Task: find the biaxial strain in the (001) plane at which the volume per atom of YNiC2 (Amm2) reaches 11.458 Å³, within 0.020 Å³. Calculations use LDA in CP2K. No settings other than -3, -2, -1 and 0 % can be run.

Starting at -3 %, the result is 11.047 Å³. The result so far is too low, and stretching a crystal usually gives it more volume. On that basis the search continues with -1 %, which returns 11.327 Å³.

The last two runs, joined by a straight line, point to roughly -0.1 %. Run at 0 %: 11.465 Å³. This agrees with the target within tolerance, which ends the search.